Screening films that contain germanium for a wanted work function

Goal: find, among 15 films that contain germanium, a crystal whose work function is 4.116 eV give or take 0.050 eV. Method: PBEsol, code: VASP, one crystal per run. For each candidate, the mean nearest-neighbour distance is known from earlier calculations and is given in the following table.

```
candidate          crystal structure                     film  mean nearest-neighbour distance (Å)
MnCo2Ge(110)                 Heusler                    4.0 Å                               2.3866
NiRuGe2(010)                  Pmn2_1                    5.6 Å                               2.3985
Ni2SiGe(001)                    P2_1                    9.2 Å                               2.2892
RhGe(001)                       Pnma                   12.9 Å                               2.4440
LaScGe(100)                   I4/mmm                    8.6 Å                               2.8954
Ni2Ge(11-20)                P6_3/mmc                    4.0 Å                               2.4165
Ru2SiGe(100)                    P2_1                   14.3 Å                               2.4222
NiIrGe2(100)                  Pmn2_1                    7.2 Å                               2.3730
Cu2GeSe3(010)                     Cc                    5.9 Å                               2.3766
Pd2SiGe(100)                    P2_1                    9.8 Å                               2.4655
CoGe(110)                  CsCl type                   12.2 Å                               2.4255
Ni3Ge(111)                Cu3Au type                    4.1 Å                               2.4357
Mg2Al3Cu2Ge(001)                   –  14 Å, Ge at the surface                               2.5078
Sc2ZnAgGe2(10-10)                  –   8 Å, Zn at the surface                               2.6494
LaAuGe(11-20)                 P6_3mc                    6.7 Å                               2.7755
```

Earlier results for films that contain germanium show that those with a larger mean nearest-neighbour distance mostly have a smaller work function. We use this to guide the choice among the candidates. For RhGe(001), the first candidate, the work function is 4.619 eV. Too high. The next candidate is Mg2Al3Cu2Ge(001), with a larger mean nearest-neighbour distance of 2.5078 Å, and it gives 4.592 eV. Above target, so we go to Sc2ZnAgGe2(10-10), whose mean nearest-neighbour distance is larger at 2.6494 Å. Result: 4.010 eV. Closing this search with no result. The mean nearest-neighbour distance we need lies between 2.5078 Å and 2.6494 Å, judging from the results and from the rule we used to choose candidates. There is no candidate left untried in that range. Our best result was 4.010 eV, obtained for Sc2ZnAgGe2(10-10).